The task is to find the share of Ti replaced by V at which TiS2 (rutile) has a density of states near the Fermi level of 0.456 states/eV per atom, to within 0.030 states/eV per atom. I use optB86b-vdW+SOC in VASP 6.6.1 for the runs. The geometries come from a prior relaxation carried out with r2SCAN. Only the following settings can be used for a run: 0, 25, 50, 75 and 100 %.

At 50 %, the first calculation yields 0.623 states/eV per atom. This is too high. To learn which way to move, I run a second point at 100 %, which gives 0.826 states/eV per atom. Drawing a straight line through the last two points, I expect the target at about 9 %. The run at 0 %, the nearest setting, gives 0.217 states/eV per atom. Since the target falls between the values at 0 % and 50 %, I try 25 % next and get 0.449 states/eV per atom. That is within the tolerance, so the search stops here.